The aim is to find, among 11 crystals that contain germanium, a crystal whose density is 11.6 g/cm³ to within 0.3 g/cm³. Candidates are calculated one after another using PET-OMat-S in UPET.

The table below gives the known mean atomic mass for every candidate.

```
candidate           mean atomic mass (u)
Si4Ge2SnC3 (I-4m2)                  41.2
Si5Ge11 (P3m1)                      58.7
ZrSi2GeO8 (P2/m)                    29.0
Ta2GeTe (Imm2)                     140.5
MgCdGeSnO6 (R3)                     42.4
PtIrSiGe (Pm)                      122.0
VGeO4 (Cmmm)                        31.3
HfGe2Sn (R3m)                      110.6
Ca2AgGe (Amm2)                      65.2
Co8Si7Ge (Pm)                       46.3
MnGe2 (I4/mcm)                      66.7
```

Previous calculations on crystals that contain germanium show that a higher density is mostly found together with a higher mean atomic mass. The next candidate is chosen with this in mind.

The search starts with Co8Si7Ge, and the result is 6.5 g/cm³.

The value lies below the target. Moving to a higher mean atomic mass, the next choice is HfGe2Sn (mean atomic mass: 110.6 u), with the result 6.2 g/cm³.

The result for HfGe2Sn moved away from the target, contrary to the rule of thumb, so mean atomic mass is not all that matters. The search continues. Being too low, the last result points to a higher mean atomic mass. Ta2GeTe, with 140.5 u, is calculated next and gives 11.8 g/cm³.

Since the value is sufficiently close to the target of 11.6 g/cm³, this is the crystal that was being looked for. The search required three runs.